Reaching a target mean nearest-neighbour distance for Ni3PdSi3Ge (Pm) by varying the pressure

We look for the pressure that brings the mean nearest-neighbour distance of Ni3PdSi3Ge (Pm) to 2.3249 Å, with a tolerance of 0.0030 Å. The calculations use PET-OMat-S as implemented in UPET. The calculations are limited to a fixed set of settings, namely 0, 4, 8, 12 and 16 GPa.

A first calculation at 0 GPa yields 2.3403 Å. It is well established that pressure usually brings the atoms closer together. With the current value too high, the sensible next choice is 4 GPa, and it yields 2.3240 Å. That meets the target: at 4 GPa, the result is 2.3240 Å, after two runs in total.